Which of 12 crystals that contain tantalum reaches a longitudinal speed of sound of 5.360 km/s within 0.090 km/s? We answer this by calculating each candidate in turn with SevenNet-l3i5 in SevenNet. The known mean atomic mass of all candidates appears in the table below.

| candidate | mean atomic mass (u) |
|---|---|
| HfTaSi (Pnma) | 129.17 |
| Ba2TaRuO6 (P4/mmm) | 65.27 |
| K2TaBiO6 (Amm2) | 56.41 |
| ScTa2AlO8 (P2) | 46.82 |
| ZrTaN2 (P-6) | 75.05 |
| BaSrTa2O6 (P4/mmm) | 68.28 |
| Ta2AlRu3 (P4/mmm) | 115.35 |
| TiTaNbSi6 (P2) | 54.47 |
| Cs2TaNbO6 (Pmm2) | 63.57 |
| TaMoSiC (R3m) | 79.25 |
| TiTaFe2 (Heusler) | 85.13 |
| TaNb3Ge4Sn2Sb2 (I4mm) | 102.59 |

Earlier work on crystals that contain tantalum shows the longitudinal speed of sound mostly falling as the mean atomic mass rises, so candidates with a higher mean atomic mass are expected to have a lower longitudinal speed of sound. The first candidate is ZrTaN2, and its longitudinal speed of sound comes out as 6.379 km/s. Too high. The next candidate, TaNb3Ge4Sn2Sb2, has a higher mean atomic mass (102.59 u) and yields 4.880 km/s. A linear estimate from the last two results suggests a mean atomic mass of about 93.77 u. Among those left, TiTaFe2 is closest with 85.13 u. Its result is 5.063 km/s. The result falls short of the target. We therefore pick TaMoSiC, whose mean atomic mass is lower at 79.25 u, and obtain 5.390 km/s. This crystal meets 5.360 km/s, and the search concludes.